### Na9Ga4 (Cmcm): finding the biaxial strain in the (001) plane that gives the wanted density

For Na9Ga4 (Cmcm), which biaxial strain in the (001) plane gives a density of 2.422 g/cm³? A result within 0.009 g/cm³ counts. We find out with PET-OMat-S in UPET. Pick from -4.5, -3, -1.5 and 0 %. Those are the only settings we can run.

First run: at 0 %, we get 2.311 g/cm³. The last value was too low. Since stretching a crystal usually lowers its density, the right move is toward -3 %. The result there is 2.425 g/cm³. That is within the tolerance, so the search stops here. If we interpolate between the runs, the value hits exactly 2.422 g/cm³ at about -2.92 %.